Lattice parameter c of CuAuO4 (Amm2) and the pressure required for a given value

The lattice parameter c of CuAuO4 (Amm2) is to be brought to 9.6978 Å, within 0.0200 Å, by adjusting the pressure. Each run is a PBE+D3(BJ) calculation in VASP. Runs can be performed only at 0, 1, 2 and 4 GPa.

A first run at 0 GPa gives 10.0252 Å. Given that pressure usually shortens the lattice parameters, a value that is too high points towards 1 GPa. The run at that setting gives 9.9229 Å. From the last two runs, a linear estimate puts the target at about 3.2 GPa. At 4 GPa, the nearest setting to this, the result is 9.7041 Å. That result lies within the tolerance, and the search is complete.